Adjusting pressure to reach a given volume per atom in LiCl (rock salt)

The pressure that brings the volume per atom of LiCl (rock salt) to 14.7 Å³ ± 0.2 Å³ is sought, using CHGNet 0.3.0+D3(BJ) in the chgnet package. Permitted settings for the runs are 0, 3, 6 and 12 GPa. Intermediate values are not available.

The first run, at 0 GPa, gives 16.0 Å³.

The current value is too high, and pressure lowers the volume per atom. The search therefore moves to 3 GPa. The result there is 15.0 Å³.

Right direction, too short a step. At 12 GPa the result is 13.1 Å³.

The runs at 3 GPa and 12 GPa bracket the target. At 6 GPa, between them, the result is 14.2 Å³.

Look at 3 GPa and 6 GPa. No other setting lies between them. The target of 14.7 Å³ falls between their results. But both results miss the tolerance. So the search ends with 3 GPa as the closest, at 15.0 Å³. Drawing a straight line between the two results gives about 4.1 GPa.